### Finding the share of Al replaced by Ga that gives Al2AsP (Pmn2_1) a chosen estimated Vickers hardness

Here we search for the share of Al replaced by Ga that brings the estimated Vickers hardness of Al2AsP (Pmn2_1) to 7.3 GPa, to within 0.1 GPa. Each trial is a calculation with PBEsol in the unnamed plane-wave code. Only 0, 25, 50, 75 and 100 % are available as settings for the runs, and any answer must be chosen from among them.

To get started, we calculate at 50 % and obtain 6.8 GPa. The value falls short of the target, but we need a second point to see the trend. At 0 % we obtain 6.4 GPa. The direction of the last step was wrong, so we switch to the other side with a run at 100 %. This yields 7.3 GPa. The result lies within the tolerance, which means the search is finished. Reaching 7.3 GPa took three runs.